We look among 13 crystals of four elements for one with a volume per atom of 8.8 Å³, within 0.5 Å³. The volume per atom is calculated for one candidate at a time, with LDA in SIESTA 5.4.2.

Below, each candidate appears with its known mean atomic mass.

| candidate | mean atomic mass (u) |
|---|---|
| BaNaNb2O6 (P4/mmm) | 44 |
| MgCoNi2C (P4/mmm) | 43 |
| LiInCo4Se8 (F-43m) | 71 |
| Si2GeSnC2 (Imm2) | 45 |
| Nb2WCN2 (Immm) | 68 |
| Ta2WMoS8 (Cm) | 75 |
| MgAg2SiTe4 (I-4) | 97 |
| NbMo3SiC3 (Immm) | 56 |
| ScAl2GaN4 (R3m) | 28 |
| Ge2SnPb3C2 (P3m1) | 114 |
| Na2LiRh3O6 (C2/m) | 38 |
| TiVW2N2 (C222_1) | 82 |
| ZrPt3Te3Se5 (P3m1) | 121 |

This trend holds for crystals of four elements in earlier results: a higher mean atomic mass mostly means a larger volume per atom. It guides the next choice. For Si2GeSnC2, the first candidate, the volume per atom is 14.6 Å³. Since the value is too high, we try ScAl2GaN4. Its mean atomic mass of 28 u is lower. The result is 9.1 Å³. ScAl2GaN4 gives 9.1 Å³ and so meets the target of 8.8 Å³ after two runs.